Calculations with PBEsol in VASP 6.6.1 search 11 crystals of 5 elements for a shear modulus of 21.62 GPa, within 3.00 GPa, one candidate at a time.

Previous calculations fix the formation energy of every candidate. The table below gathers these results.

<table>
<tr><th>candidate</th><th>formation energy (eV/atom)</th></tr>
<tr><td>BaSrScTaO6 (F-43m)</td><td>−3.2904</td></tr>
<tr><td>Mg2ZnHgTe2S2 (Fmm2)</td><td>−0.7036</td></tr>
<tr><td>YTaSiGeO8 (I-4m2)</td><td>−2.7695</td></tr>
<tr><td>LuYScAlO6 (R3)</td><td>−3.4263</td></tr>
<tr><td>YMgGaSnN4 (Pm)</td><td>−0.7087</td></tr>
<tr><td>AlGaIn2SeS3 (Pm)</td><td>−0.5883</td></tr>
<tr><td>Na2HgSnSe3S (Cm)</td><td>−0.6004</td></tr>
<tr><td>Ba2BiSbCl2O4 (Amm2)</td><td>−2.1564</td></tr>
<tr><td>Na2MgSnSe3S (Cm)</td><td>−0.8514</td></tr>
<tr><td>Sr2TiTaNi2As4 (C222)</td><td>−0.7740</td></tr>
<tr><td>Al2GaInSb3As (Pm)</td><td>−0.1311</td></tr>
</table>

Among crystals of 5 elements, a higher formation energy mostly goes with a lower shear modulus, as earlier results show. The search uses this to pick candidates. The search starts with LuYScAlO6, whose shear modulus comes out at 79.08 GPa. The value lies above the target, and Na2MgSnSe3S, with a higher formation energy of −0.8514 eV/atom, comes next. The calculation yields 5.78 GPa. To raise the result, the next candidate is Ba2BiSbCl2O4, whose formation energy of −2.1564 eV/atom is lower. It gives 22.41 GPa. The search therefore ends with this crystal, after three runs.